**Which of the crystals of space group Imm2 reaches a target minimum direct gap**

Among 15 crystals of space group Imm2, we look for a minimum direct gap of 0.76 eV within 0.06 eV, computing each candidate with LDA in VASP 6.6.1. We first relax all structures with PBEsol and then run the calculations on them. The candidates and their known mean atomic mass are:

| candidate | mean atomic mass (u) |
|---|---|
| Si4Ge5Sn | 59 |
| Al2In3N5 | 47 |
| Si2Ge3Sn | 65 |
| Al2In3P5 | 55 |
| Zn3SeS2 | 57 |
| NaLaZr2O6 | 44 |
| Al2In5As6P | 79 |
| Al2In3Sb5 | 101 |
| AlInBAs3 | 63 |
| Zn3CdHgSe5 | 90 |
| Si5Ge | 36 |
| AlIn2As3 | 80 |
| AlGa2In2P5 | 55 |
| Al5As4P | 47 |
| MgZnHgTe3 | 112 |

Among crystals of space group Imm2, a higher mean atomic mass has mostly gone together with a smaller minimum direct gap in earlier results, and the search makes use of this.

Candidate one is Si4Ge5Sn, which yields 0.24 eV.

Since the result is too low, we go to a lower mean atomic mass: Al2In3N5, at 47 u, gives 0.76 eV.

That is within the tolerance, so the search has found its crystal.